Which of 12 crystals that contain lanthanum has a density of states near the Fermi level of 0.635 states/eV per atom, to within 0.030 states/eV per atom? I answer it with WC in Elk 10.4.9, one candidate after another. The geometries are those relaxed with r2SCAN, a separate step with another method. Here is the known mean atomic mass of every candidate.

```
candidate    structure  mean atomic mass (u)
LaInN2          P4/mmm                    70
LaTiSO2         P4/mmm                    50
LaRhSi3           I4mm                    65
LaCd         CsCl type                   126
LaAl2      cubic Laves                    64
LaZn         CsCl type                   102
LaRhSn3           I4mm                   120
LaTiTeO2        P4/mmm                    69
LaB6             Pm-3m                    29
LaIn         CsCl type                   127
LaH2          fluorite                    47
LaAl         CsCl type                    83
```

The choice follows a trend from earlier results for crystals that contain lanthanum: a higher mean atomic mass mostly comes with a higher density of states near the Fermi level. LaRhSn3 goes first, at 0.375 states/eV per atom. The result falls short, so a crystal with a higher mean atomic mass comes next. For LaIn (127 u) I get 0.616 states/eV per atom. That is within the tolerance, so this is the crystal the search was for.